The density of states near the Fermi level of crystals of space group P3m1 and a search for a target value

The question is which of 12 crystals of space group P3m1 has a density of states near the Fermi level of 0.545 states/eV per atom, within 0.030 states/eV per atom. The density of states near the Fermi level is calculated for one candidate at a time, with LAK in VASP 6.6.1. All structures had already been relaxed with r2SCAN+rVV10. This is a different method from the one used for the values.

The following table gives one known value per candidate, the mean atomic mass.

\begin{tabular}{lr}
\hline
candidate & mean atomic mass (u) \\
\hline
TaNbTe3S & 114.79 \\
AlGa2SbN2 & 52.70 \\
Ga2BSbN2 & 50.01 \\
IrTeO & 111.94 \\
HfTeO & 107.36 \\
PtTeO & 112.89 \\
Ga2InSbN2 & 67.34 \\
VWSe2S2 & 76.14 \\
NbWTe3S & 115.27 \\
Re2TeSe3 & 122.82 \\
TaPt2Te3Se3 & 132.31 \\
HfNbTe3S & 114.38 \\
\hline
\end{tabular}

We use a rule from earlier results for crystals of space group P3m1. In these crystals, the density of states near the Fermi level mostly rises with the mean atomic mass. So a higher mean atomic mass points to a higher density of states near the Fermi level.

1. The first candidate is Re2TeSe3. Its density of states near the Fermi level comes out at 0.957 states/eV per atom.
2. Since the result is too high, the next candidate has a lower mean atomic mass. It is VWSe2S2, whose mean atomic mass is 76.14 u. The calculation gives 0.553 states/eV per atom.

The value meets the target of 0.545 states/eV per atom. The search ends with this crystal.